Share of Na replaced by Rb and the lattice parameter a of NaBr (rock salt)

We seek the share of Na replaced by Rb at which NaBr (rock salt) has a lattice parameter a of 5.985 Å, within 0.050 Å. The answer comes from PBE+D4 calculations in CP2K. The calculations can be done at 0, 25, 50, 75 and 100 % only.

The first run, at 50 %, gives 6.603 Å. This value is too high. With only one run, the direction is open. A second run at 75 % gives 6.804 Å. The value moved away from the target. We try the other direction, at 25 %. It yields 6.346 Å. This moved toward the target, but not far enough. We go further, to 0 %. The result is 5.990 Å. The value falls within the tolerance. The search took four runs in all.